Which pressure gives InTlSe2 (I4/mcm) the right bulk modulus

At which pressure does InTlSe2 (I4/mcm) reach a bulk modulus of 37 GPa, within 1 GPa? We answer that by running PET-OMAD-S calculations in UPET 0.3.1. The runs are limited to 1.5, 3, 4.5 and 6 GPa, with nothing in between.

Starting at 4.5 GPa, we get 52 GPa. The value is above the target, but one run doesn't tell us which way to move. At 1.5 GPa we get 37 GPa. This is close enough to 37 GPa, within the tolerance, so the search is done after two runs.